To find the strain along [100] under uniaxial stress at which the mean nearest-neighbour distance of NiPtRu2 (P4/mmm) is 2.6316 Å, within 0.0020 Å, I ran a series of calculations with PBE in CP2K. The settings open to us are -2.4, -1.2, 0, +1.2 and +2.4 %, and no other values can be run.

I started at −1.2 % and got 2.6453 Å. The value so far was too high, and since stretching a crystal usually moves its atoms apart, the next setting had to lie on the side that corrects this. I chose −2.4 %, which gave 2.6328 Å. Since this lies within the tolerance, the search was complete after two runs.